This work finds, by r2SCAN calculations with VASP, the biaxial strain in the (100) plane for which the band gap of ZrSi3O8 (Fmm2) equals 5.52 eV to within 0.03 eV. The accessible settings are limited to -1.5, 0, +1.5 and +3 %.

Starting from 0 %, the result is 5.41 eV. Below target after one run, the search continues at −1.5 %, with a result of 5.53 eV.

This value is within the tolerance, and the search stops here after two runs. Between the runs, interpolation puts exactly 5.52 eV at approximately −1.37 %.